### Reaching a chosen volume per atom in Si3Ge2PbC2 (Pm) by adjusting strain along [001] under uniaxial stress

We want to find the strain along [001] under uniaxial stress at which Si3Ge2PbC2 (Pm) attains a volume per atom of 17.18 Å³, to within 0.01 Å³. This is done with a series of calculations using SevenNet-0 in SevenNet 0.13.0. A run is possible at each of -1, 0, +1 and +2 %, and these are the only settings we can use.

The search opens with a run at 0 %, and the result is 17.08 Å³. The result up to this point is too low. It is known that stretching a crystal usually gives it more volume, so the setting has to be shifted accordingly, and with +2 % the calculation gives 17.20 Å³.

Because the target falls between the values found at 0 % and +2 %, we next try +1 %, which gives 17.14 Å³. Although the target of 17.18 Å³ lies between the results for +1 % and +2 %, which are neighbours among the available settings, neither result is within the tolerance, so no setting meets the requirement. The nearest is +2 %, giving 17.20 Å³. Interpolating linearly between the two suggests that the target would be reached at roughly +1.7 %.